### Crystals of four elements with a chosen minimum direct gap

The aim is to find, among 12 crystals of four elements, a crystal whose minimum direct gap is 5.8 eV, to within 0.2 eV. Candidates are calculated one after the other using PBE0+SOC in the unnamed plane-wave code. From earlier calculations, the candidates have the following values of volume per atom.

```json
[
  {"candidate": "AlGaIn2Sb4 (R3m)", "volume per atom (Å³)": 31.929},
  {"candidate": "Zn3Hg2SeS4 (I-4m2)", "volume per atom (Å³)": 22.646},
  {"candidate": "Zn3Cd2SeS4 (I-4m2)", "volume per atom (Å³)": 22.564},
  {"candidate": "Mg2Zn3SeS4 (I-4m2)", "volume per atom (Å³)": 21.610},
  {"candidate": "AlGaIn2As4 (R3m)", "volume per atom (Å³)": 25.561},
  {"candidate": "TiZn2PbO6 (R3)", "volume per atom (Å³)": 11.141},
  {"candidate": "HfTiZn2O6 (R3)", "volume per atom (Å³)": 10.848},
  {"candidate": "AlGaIn2P4 (R3m)", "volume per atom (Å³)": 22.933},
  {"candidate": "Zn3Be2SeS4 (I-4m2)", "volume per atom (Å³)": 18.132},
  {"candidate": "ZrTiZn2O6 (R3)", "volume per atom (Å³)": 10.902},
  {"candidate": "TiZn2SnO6 (R3)", "volume per atom (Å³)": 10.684},
  {"candidate": "AlGaIn2N4 (R3m)", "volume per atom (Å³)": 13.102}
]
```

Earlier results for crystals of four elements show that those with a larger volume per atom mostly have a smaller minimum direct gap, which helps guide the choice.

First up is Zn3Cd2SeS4, with a result of 2.9 eV. Too low. Moving to a smaller volume per atom, the next choice is ZrTiZn2O6 (10.902 Å³), which yields 5.8 eV. This is the crystal that was being looked for, so the search ends here.